We want to find the biaxial strain in the (010) plane at which Cd5Hg3Te8 (Pm) has a mean nearest-neighbour distance of 2.815 Å, within 0.002 Å. The runs are done with Stillinger-Weber in LAMMPS. Keep in mind that calculations are available only at -3, -1.5, 0, +1.5 and +3 %, so the answer has to be one of these settings.

We start at −1.5 % and obtain 2.778 Å. So far the result is too low. Recall that stretching a crystal usually moves its atoms apart. Following that, we try +1.5 % next and obtain 2.811 Å.

We moved in the right direction but fell short, so the next run is at +3 %, further on. It gives 2.822 Å. We have run out of settings. The results for +1.5 % and +3 %, two neighbours in the list, bracket the target of 2.815 Å, but each misses it by more than the tolerance allows. The nearer one is +1.5 % with 2.811 Å. Linear interpolation between the two suggests a value of about +2.0 % would hit the target.